The search looks among 11 crystals of three elements for one with an effective hole mass of 0.33 mₑ, to within 0.05 mₑ. Candidates are calculated one after the other with rVV10 in VASP 6.6.1. Structural relaxation was done beforehand with PBEsol, a different method from that of the calculations themselves.

The candidates and their minimum direct gap, as found in earlier calculations, are as follows.

\begin{tabular}{lr}
\hline
candidate & minimum direct gap (eV) \\
\hline
MgZnSe2 (P6\_3mc) & 1.5 \\
NaBiS2 (I4\_1/amd) & 1.0 \\
MgSc2S4 (spinel) & 1.5 \\
MgSc2Se4 (spinel) & 1.0 \\
Si6Ge7Sn (R3) & 1.1 \\
Sr2ZrO4 (I4/mmm) & 3.4 \\
Al2SbAs (P-4m2) & 0.7 \\
YNbO4 (P2/c) & 3.8 \\
B2PN (I-42d) & 2.5 \\
MgSc2O4 (spinel) & 3.9 \\
Al3AsP2 (Imm2) & 1.6 \\
\hline
\end{tabular}

Among crystals of three elements, a larger minimum direct gap has mostly gone with a larger effective hole mass in earlier results, and the search uses this as a guide.

1. For the first candidate, NaBiS2, the result is 0.14 mₑ.
2. The value falls short of the target. Next is MgZnSe2, which has a larger minimum direct gap (1.5 eV), and it gives 0.31 mₑ.

This crystal is the one that was looked for, so the search ends after two runs.